PBEsol+DMFT calculations in w2dynamics, done one candidate at a time, are used to find which of 12 crystals of four elements has a maximum instantaneous d-shell moment within 0.100 μB of 3.490 μB. The atomic positions and cell shapes had already been relaxed with r2SCAN, not with the method used for these calculations. The DMFT results are for the paramagnetic state at 600 K. The following table collects the maximum lasting d-shell moment of the candidates, as obtained in earlier calculations.

```
candidate	structure	max. lasting moment of a d shell (μB)
NbWSi2Ge2	Cmmm	0.09
TaNb2MoC2	P3m1	0.07
HfTaNbRu3	P4mm	0.17
Ta2WMoN4	Pmm2	0.12
Al2Ni2CuAg5	Pm	0.42
InNi4Sn2Sb	I4/mmm	0.08
NiCuAg2Sn4	C2/m	0.03
LiHfAlPd	F-43m	0.02
SrMnPF	P4/nmm	4.43
Al3WMo2O12	C2/m	0.31
MnCrCo2Ge2	P-3m1	3.20
Mn2AlCo4Ge	P4/mmm	3.37
```

The choice is guided by earlier results for crystals of four elements, in which a larger maximum lasting d-shell moment mostly goes with a larger maximum instantaneous d-shell moment.

HfTaNbRu3 is the first candidate. Its result is 1.740 μB.

Because the last result is too low, the next choice is MnCrCo2Ge2, a crystal with a larger maximum lasting d-shell moment (3.20 μB). It gives 3.425 μB.

That is within the tolerance, so the search ends with this crystal.